The question is which of 9 crystals that contain scandium has an effective electron mass within 0.1 mₑ of 0.9 mₑ. Calculations with PBEsol in VASP 6.6.1 are made for one candidate after another.

Earlier calculations give the band gap of every candidate. These values are collected in the table below.

| candidate | structure | band gap (eV) |
|---|---|---|
| YScAlInN4 | Pm | 0.958 |
| Ba3Sc2S6 | I4/mmm | 0.957 |
| Sc4Al2GaInN8 | Cmmm | 0.777 |
| ScInN2 | Imma | 0.716 |
| Sc2CdS4 | spinel | 0.791 |
| Y2Sc3In3N8 | Pm | 0.833 |
| YSc2In2N5 | Cmcm | 0.478 |
| Sc2TaNbGe4O16 | C2 | 2.982 |
| ScNbS4 | I-4 | 1.681 |

Among crystals that contain scandium, a larger band gap mostly goes with a larger effective electron mass, as earlier results show. The search uses this to choose the next candidate.

1. Beginning with YSc2In2N5, the calculated effective electron mass is 0.3 mₑ.
2. Being below the target, this calls for a candidate with a larger band gap. Ba3Sc2S6, at 0.957 eV, gives 0.9 mₑ.

The result meets the target of 0.9 mₑ within the tolerance. This crystal is the one sought, and the search ends after two runs.